For RuO2 (rutile), we search for the biaxial strain in the (001) plane that gives an in-plane stress of -4.771 GPa within 1.000 GPa. The runs use PBEsol in Quantum ESPRESSO. Calculations are available only at -2.4, -1.2, +1.2 and +2.4 %.

The search begins at +1.2 %, with a result of 4.812 GPa. Because more stretching needs more tensile stress, a result that is too high points to -2.4 %. That setting gives -11.390 GPa. A straight line through the last two runs reaches the target at about -0.9 %. The nearest available setting is -1.2 %. It gives -5.418 GPa. It matches the target of -4.771 GPa within the tolerance. No further runs are needed.